BaSrTi2O6 (P4/mmm): setting the lattice parameter a by pressure

Using SIESTA with PBEsol+U, runs for BaSrTi2O6 (P4/mmm) at different values of pressure are made until the lattice parameter a comes within 0.003 Å of 5.591 Å. We can run at 0, 1.5, 3 and 6 GPa, with nothing in between.

Starting point 0 GPa yields 5.606 Å.

Current result is too high, and pressure usually shortens the lattice parameters. That points to 3 GPa, which comes out at 5.575 Å.

Drawing a straight line through the two latest results puts the target at about 1.5 GPa, so 1.5 GPa is used as the nearest available setting. Result: 5.590 Å.

Close enough to 5.591 Å. Done after three runs.

For reference, here are the runs above in the sequence they were carried out.

```
pressure (GPa)  a (Å)
0               5.606
3               5.575
1.5             5.590
```